The question here is at which pressure the lattice parameter a of MgCu4Sn (F-43m) comes to 6.91 Å, to within 0.01 Å. Calculations with PET-MAD-S 1.6 in UPET 0.3.1 are used to find it. The settings open to us are limited to 0, 4, 8 and 16 GPa, so only these can be considered.

The first run, at 0 GPa, gives 6.99 Å.

We know that pressure usually shortens the lattice parameters. With the current value too high, this points to 4 GPa as the next setting, and the run there gives 6.91 Å.

Since this falls within the tolerance, the search ends after two runs.